### Locating the target heat capacity at 300 K in a screen of crystals with the cubic Laves structure

We look for a crystal among 12 crystals with the cubic Laves structure with a heat capacity at 300 K of 26.02 J/(K·mol of atoms), to within 0.08 J/(K·mol of atoms). Each run covers one candidate, with PBEsol in VASP.

For guidance, the table gives the mean atomic mass of every candidate, already known.

| candidate | mean atomic mass (u) |
|---|---|
| ScAl2 | 33.0 |
| LaAl2 | 64.3 |
| HfW2 | 182.1 |
| LaNi2 | 85.4 |
| Au2Bi | 201.0 |
| NaZn2 | 51.2 |
| Cu2Au | 108.0 |
| RbBi2 | 167.8 |
| CaIr2 | 141.5 |
| BaPt2 | 175.8 |
| CaAl2 | 31.3 |
| MgCu2 | 50.5 |

Among crystals with the cubic Laves structure, a higher mean atomic mass has mostly gone with a higher heat capacity at 300 K in earlier results, and the choice follows this.

We start with LaNi2. Its heat capacity at 300 K comes out as 25.05 J/(K·mol of atoms). The result is below the target, so the next candidate has a higher mean atomic mass. CaIr2, at 141.5 u, gives 25.08 J/(K·mol of atoms). The value falls short, so we choose a higher mean atomic mass. Au2Bi, with 201.0 u, gives 26.02 J/(K·mol of atoms). This crystal is therefore the one looked for. Search complete after three runs.